Target: a density of states near the Fermi level of 0.67 states/eV per atom, within 0.02 states/eV per atom. Candidates: 12 crystals that contain aluminium. Method: revPBE in Elk, one candidate per run. All geometries had been optimized with PBE before this work. For each candidate, the known mean atomic mass is given below.

```
candidate    structure  mean atomic mass (u)
TiAl2Ag         P4/mmm                  52.4
AlNi2Mo        Heusler                  60.1
YAl2       cubic Laves                  47.6
ScAl2      cubic Laves                  33.0
LaAl2      cubic Laves                  64.3
AlNi2W         Heusler                  82.1
AlGaNi2        Heusler                  53.5
ScAl3       Cu3Au type                  31.5
TiAlNi2        Heusler                  48.1
LiAl2Rh        Heusler                  41.0
CaAl2      cubic Laves                  31.3
AlRu         CsCl type                  64.0
```

The choice follows a trend from earlier results for crystals that contain aluminium: where the mean atomic mass is higher, the density of states near the Fermi level is mostly higher.

The first candidate is TiAl2Ag. Its density of states near the Fermi level comes out at 0.50 states/eV per atom. Since this is too low, a crystal with a higher mean atomic mass is taken next: LaAl2, with a mean atomic mass of 64.3 u, which gives 0.64 states/eV per atom. Since the value is too low, we try AlNi2W. Its mean atomic mass of 82.1 u is higher. The result is 0.67 states/eV per atom. This crystal matches the target of 0.67 states/eV per atom. No further candidates are needed.